The task is to identify which of 10 crystals of space group I4_1md has a mean nearest-neighbour distance of 1.98 Å, within 0.03 Å. The mean nearest-neighbour distance is calculated with r2SCAN in the unnamed plane-wave code, one candidate at a time.

As a basis for the selection, the table lists the previously known mean atomic mass of each candidate.

```
candidate  mean atomic mass (u)
ZrNbCN                       53
ZrTiO4                       34
Ga2Se3                       75
ZrMoC                        66
TiMoN                        53
TiMoSi                       57
VMoN                         54
WMoC                         97
NaLuSeS                      77
LuAgSeS                      98
```

Since earlier results for crystals of space group I4_1md show a larger mean nearest-neighbour distance mostly where the mean atomic mass is higher, the candidates are chosen with this in view. The search begins with TiMoN, which gives 2.06 Å. The value is above the target. A lower mean atomic mass is therefore sought, and ZrTiO4 (34 u) is calculated next, giving 1.97 Å. It is thus the crystal that was sought, and the search ends here.